Target for this search: a minimum direct gap of 1.895 eV for TaNbO5 (C2/m), within 0.009 eV, set by choosing the pressure. The runs are done with PBEsol in the unnamed plane-wave code. Runs are possible only at the following settings: 0, 1.5, 3 and 6 GPa.

A first run at 0 GPa comes out at 1.848 eV.

Too low at the extreme setting means the remaining settings are all on one side. The next run uses 3 GPa and returns 1.892 eV.

The search is complete after two runs, since the value meets the tolerance.